Task: tune the biaxial strain in the (0001) plane until ZrIN (R-3m) has a density of 6.273 g/cm³, within 0.007 g/cm³. All runs are PBE+D3(BJ) in VASP. The available settings are limited to -1.5, -1, -0.5 and 0 %, and the answer must be sought among these.

At 0 % the first run comes out at 6.227 g/cm³. The value so far is too low. Since stretching a crystal usually lowers its density, the next run uses -1 %, which gives 6.319 g/cm³. The linear estimate says about -0.50 %. We ran the nearest available setting, -0.5 %, and got 6.274 g/cm³. This falls within the tolerance of the target, and the search ends after three runs.